# Selection from crystals of two elements by maximum atomic spin moment

Which of 13 crystals of two elements has a maximum atomic spin moment of 2.1 μB, within 0.1 μB? We calculate the maximum atomic spin moment one candidate at a time with PBE in VASP 6.6.1.

Earlier calculations give the density of states near the Fermi level of each candidate:

```
candidate           DOS within 0.2 eV of the Fermi level (states/eV per atom)
Ti3Mo (Fm-3m)                                                            1.74
Fe3C2 (I4/mmm)                                                           0.97
HfMn (CsCl type)                                                         1.19
CoAg (P4/nmm)                                                            0.77
Ni3Pd2 (I4/mmm)                                                          1.57
Fe5Co (Cmmm)                                                             0.90
LuNi5 (P6/mmm)                                                           1.02
CrSe (NiAs type)                                                         0.58
Co3Ag (I4/mmm)                                                           1.34
FeO (rock salt)                                                          0.68
AlFe3 (Cu3Au type)                                                       0.50
FeNi5 (P-3m1)                                                            1.37
FePd2 (P-3m1)                                                            0.81
```

The choice of the next candidate follows a trend seen in earlier results for crystals of two elements: a higher density of states near the Fermi level mostly accompanies a smaller maximum atomic spin moment.

Starting with AlFe3, we obtain a maximum atomic spin moment of 2.3 μB. To lower the result, the search moves to a higher density of states near the Fermi level with CrSe (0.58 states/eV per atom), which gives 3.6 μB. The rule of thumb fails for CrSe, whose result moved away from the target. The density of states near the Fermi level alone does not decide the outcome. Since the value lies above the target, we choose HfMn, a crystal with a higher density of states near the Fermi level (1.19 states/eV per atom). It returns 0.9 μB. From a straight line through the latest two points, the target corresponds to a density of states near the Fermi level of about 0.92 states/eV per atom. We calculate Fe5Co (0.90 states/eV per atom), the closest match, and obtain 2.5 μB. The last two results, joined by a straight line, point to a density of states near the Fermi level of roughly 0.97 states/eV per atom. Fe3C2, with 0.97 states/eV per atom, is nearest among those left and returns 2.1 μB. After five runs, this crystal is identified as the one sought.